We wish to know the pressure at which the density of ScAlO3 (I4/mcm) comes to 4.546 g/cm³, give or take 0.010 g/cm³. Calculations with WC, carried out in SIESTA, will settle the question. Runs are available at 0, 4, 8 and 16 GPa only, so the answer must be sought among these settings.

The opening run is made at 0 GPa, and it returns 4.244 g/cm³. As the current value is too low and pressure raises the density, the search moves to 4 GPa. This gives 4.325 g/cm³.

A linear estimate from the last two runs puts the target at roughly 14.9 GPa. The nearest setting we can use is 16 GPa, and there the result is 4.539 g/cm³. This meets the target of 4.546 g/cm³ within the tolerance, and the search ends after three runs.